Using r2SCAN in GPAW, we look for the biaxial strain in the (110) plane that brings the volume per atom of C (Ia-3) to 5.811 Å³, within 0.030 Å³. Any answer must be taken from the settings that can actually be run, which are -2.4, -1.2, 0, +1.2 and +2.4 %.

At 0 %, the first value obtained is 5.564 Å³. The value so far is too low. Since stretching a crystal usually gives it more volume, the next run moves to +1.2 %, which gives 5.693 Å³. Drawing a straight line through the last two results puts the target at roughly +2.3 %. We therefore run at +2.4 %, the closest setting available, and get 5.824 Å³. This meets the target of 5.811 Å³ within the tolerance, so no further runs are needed.

For reference, all runs are set out here in chronological order.

```
strain (%)  volume per atom (Å³)
0                          5.564
1.2                        5.693
2.4                        5.824
```